At which strain along [1-100] under uniaxial stress does the volume per atom of WSe2 (P6_3/mmc) reach 20.640 Å³, within 0.020 Å³? This is answered with vdW-DF-cx calculations in SIESTA 5.4.2. The accessible settings are limited to -1.6, -0.8, 0, +0.8 and +1.6 %, and no intermediate values can be run.

The first run, at 0 %, gives 20.521 Å³. So far the result is too low, and stretching a crystal usually gives it more volume. This points to +0.8 % as the next setting, which yields 20.626 Å³. Here the result falls within the tolerance, which concludes the search.